# Adjusting the biaxial strain in the (100) plane to set the strain normal to the plane of Cd6TeSe5 (Cm)

For Cd6TeSe5 (Cm), the aim was to find the biaxial strain in the (100) plane at which the strain normal to the plane came to -0.8 %, to within 0.2 %. This was done by calculations with PET-MAD-S 1.6, using UPET 0.3.1. Only the settings -1.6, -0.8, +0.8 and +1.6 % were open to calculation.

The value obtained in the first run, at +1.6 %, was -1.7 %. Because a crystal that is stretched in a plane usually gets thinner across it, and the value up to this point was too low, +0.8 % was taken as the next setting. It yielded -0.8 %. The result was therefore close enough to the target of -0.8 %, and no further runs were made.